Using PBE in VASP, I searched for the share of Ge replaced by Sn at which the calculated lattice parameter a of Ge (diamond) equals 4.23 Å to within 0.03 Å. Calculations can be carried out only at the following settings: 0, 25, 50, 75 and 100 %.

I began at 100 % and obtained 4.70 Å. Starting from an extreme setting gave a value that was too high. With every remaining setting on one side, 75 % was tried next, and the result was 4.55 Å.

The last two runs, joined by a straight line, point to about 22 %. At 25 %, the closest available setting, I obtained 4.23 Å. This is close enough to 4.23 Å to fall within the tolerance, so no further runs were needed.

The table below lists all the runs described above in the order in which I carried them out.

| share replaced (%) | a (Å) |
|---|---|
| 100 | 4.70 |
| 75 | 4.55 |
| 25 | 4.23 |